We are given 14 crystals that contain barium. We look for one whose bulk modulus equals 37 GPa to within 5 GPa. Each candidate is calculated separately with PBEsol in Quantum ESPRESSO 7.5.

Earlier calculations give the mean nearest-neighbour distance of each candidate. The table below lists these values.

| candidate | structure | mean nearest-neighbour distance (Å) |
|---|---|---|
| BaMoO3 | cubic perovskite | 2.173 |
| Ba2ZrSnO6 | Fm-3m | 2.246 |
| BaPt2 | cubic Laves | 2.955 |
| Ba2TiSnO6 | P4mm | 2.132 |
| BaLiP | P6_3/mmc | 2.841 |
| Ba3SrS4 | Pm-3m | 3.132 |
| BaSrTiO4 | I4mm | 2.152 |
| Ba3MgS4 | Pm-3m | 3.083 |
| Ba2MgWSe6 | Fm-3m | 2.713 |
| BaMg2Sb2 | P-3m1 | 3.006 |
| Ba2NbAlO6 | Fm-3m | 2.142 |
| Ba2CaF6 | P-3m1 | 2.477 |
| BaPb3Te4 | Pm-3m | 3.292 |
| BaSrTiSnO6 | F-43m | 2.144 |

Earlier results give us a guide for crystals that contain barium. In them, the mean nearest-neighbour distance and the bulk modulus mostly move in opposite directions. So a larger mean nearest-neighbour distance points to a lower bulk modulus.

The search begins with BaLiP, which gives 43 GPa. That value is too high. A larger mean nearest-neighbour distance should help, so we try BaMg2Sb2 (3.006 Å). The result is 40 GPa. The tolerance is met. We have found the crystal after two runs.